### Locating a specified change in volume per atom among molybdenum-doped crystals

Candidates: 10 molybdenum-doped crystals. The change in volume per atom of each is calculated in turn with EAM in LAMMPS 22 Jul 2025 until one reaches 2.35 % within 0.10 %.

Candidate distances to the site's neighbours from earlier calculations are tabulated below.

| candidate | crystal structure | defect | mean distance to neighbours (Å) |
|---|---|---|---|
| Fe2Ni | CdI2 type | Mo-doped, cell of 27 atoms | 2.5316 |
| Ta | bcc | Mo-doped, cell of 32 atoms | 2.8667 |
| Ti | hcp | Mo-doped, +1.6% biaxial strain in the (0001) plane, cell of 36 atoms | 2.9256 |
| W | bcc | Mo-doped, cell of 32 atoms | 2.7402 |
| Fe | bcc | Mo-doped, cell of 32 atoms | 2.5251 |
| Co3W | P6_3/mmc | Mo-doped, cell of 24 atoms | 2.5988 |
| TiAu4 | I4/m | Mo-doped, cell of 30 atoms | 2.8947 |
| Ni | fcc | Mo-doped, cell of 27 atoms | 2.5249 |
| TaCo2 | cubic Laves | Mo-doped, cell of 24 atoms | 2.4705 |
| ZrFe2 | cubic Laves | Mo-doped, cell of 24 atoms | 2.4863 |

Earlier results for molybdenum-doped crystals show that a larger distance to the site's neighbours mostly goes with a smaller change in volume per atom. This guides the choice among molybdenum-doped crystals.

The search starts with Mo-doped Ni, which gives 1.23 %. Since the value falls short of the target, Mo-doped TaCo2 is chosen next for its smaller distance to the site's neighbours of 2.4705 Å. Result: 2.32 %. This crystal meets the target of 2.35 % within tolerance. The search ends after two runs.